We screen 9 crystals that contain lithium for a band gap of 0.603 eV, allowing 0.100 eV, with sequential RPBE calculations in GPAW 26.7.0. Earlier calculations provide the volume per atom of each candidate, listed in the following table.

\begin{tabular}{lrr}
\hline
candidate & structure & volume per atom (Å³) \\
\hline
LiNbO3 & Cmcm & 14.87 \\
Li3Al2 & R-3m & 16.73 \\
SrLi2HfGe2 & P-62m & 21.29 \\
Li2Zn2AsP & P-4m2 & 17.40 \\
LiAg2 & P-3m1 & 17.76 \\
LiZnP & half-Heusler & 16.44 \\
Li3Bi & Fm-3m & 19.71 \\
LiAl3 & I4/mmm & 16.80 \\
Li2TaNbO6 & R3 & 11.22 \\
\hline
\end{tabular}

The choice of candidates follows a trend seen in earlier results for crystals that contain lithium. In these, a larger volume per atom usually comes with a smaller band gap.

For LiAg2, the first candidate, the calculation gives 0.000 eV. Since the result is too low, the next candidate has a smaller volume per atom. LiZnP (16.44 Å³) gives 1.421 eV. A linear estimate from the last two results places the target near a volume per atom of 17.20 Å³. The nearest remaining candidate, Li2Zn2AsP with 17.40 Å³, yields 0.900 eV. The results to date and the search rule narrow the volume per atom of the wanted crystal to the range from 17.40 Å³ to 17.76 Å³. No candidate that we have not yet tried falls within it, so the search stops after three runs. The closest value comes from Li2Zn2AsP, at 0.900 eV.